Looking for a crystal with a chosen elastic constant C11 among crystals that contain bismuth

I tried to identify which of 11 crystals that contain bismuth has an elastic constant C11 matching 58.29 GPa within 2.00 GPa. For this I ran PET-MAD-S 1.6 calculations in UPET, one candidate at a time. For each candidate, the mean nearest-neighbour distance is known from earlier calculations, as shown in the following table.

| candidate | mean nearest-neighbour distance (Å) |
|---|---|
| AlWBi (I4mm) | 2.7746 |
| RbZnBi (P4/nmm) | 3.1401 |
| Ag2SnBi (P-6m2) | 3.0019 |
| BaSrBi (I4/mmm) | 3.4554 |
| Rb2AgBiCl6 (P4/mmm) | 2.8210 |
| LiIn2Bi (Heusler) | 3.2584 |
| Al2InBi3 (P3m1) | 2.7811 |
| NaMgBi (P4/nmm) | 3.0538 |
| GaInBi2 (R-3m) | 3.0124 |
| AlInBiAs (P3m1) | 2.5815 |
| CuAgPdBi (F-43m) | 2.8606 |

Among crystals that contain bismuth, a larger mean nearest-neighbour distance mostly goes with a lower elastic constant C11, according to earlier results. This helped me decide which candidate to try.

My first calculation was for Ag2SnBi, with a result of 66.22 GPa. To bring the result down, I went to NaMgBi, which has a larger mean nearest-neighbour distance (3.0538 Å). Its result was 59.65 GPa. This crystal is the one I was looking for, so the search ended there.